We want the in-plane stress of HgSe (P3_221) to come to 0.34 GPa, give or take 0.03 GPa, and we look for the biaxial strain in the (0001) plane that does this. Each run is a SevenNet-l3i5+D3(BJ) calculation in SevenNet 0.13.0. Our choice is restricted to -1, -0.5, +0.5 and +1 %, because these are the only settings at which a run can be done.

We start at -1 % and obtain -0.35 GPa. The value so far is too low. Since more stretching needs more tensile stress, the next run uses +0.5 %, which gives 0.17 GPa. A straight line through the last two runs reaches the target at about +0.99 %. The nearest setting available is +1 %, and it gives 0.32 GPa. Since this lies within the tolerance, we stop here.